The task: find the biaxial strain in the (111) plane at which ZrCu (CsCl type) has a density of 7.17 g/cm³, give or take 0.01 g/cm³. Calculations with PBE, run in CP2K 2026.2, will answer it. Before you choose, check which settings are available. The calculations exist only for -1, 0, +1 and +2 %.

Starting at 0 %, the result is 7.32 g/cm³. So far the value is too high. Since stretching a crystal usually lowers its density, the next setting should lie on the side this points to, so we try +1 %. It gives 7.25 g/cm³. Using a straight line through the two latest results, the estimate is about +2.1 %. The closest setting we can use is +2 %, and it yields 7.17 g/cm³. That is within the tolerance of the target, so the search is finished.

The table below lists every run described above, in the order in which it was made.

| strain (%) | density (g/cm³) |
|---|---|
| 0 | 7.32 |
| 1 | 7.25 |
| 2 | 7.17 |